We determine, with PBE+D3(BJ) in VASP 6.6.1, the biaxial strain in the (100) plane at which MoSeS (C2/m) attains a volume per atom of 19.200 Å³ to within 0.060 Å³. The accessible settings are restricted to -2, -1, 0, +1 and +2 %.

A first calculation at 0 % yields 18.574 Å³.

The value is too low. Since stretching a crystal usually gives it more volume, the next setting is +1 %, which gives 18.875 Å³.

From a straight line through the last two points, the target lies near +2.1 %. The run at +2 %, closest to it, yields 19.179 Å³.

This satisfies the tolerance, and the search is complete after three runs.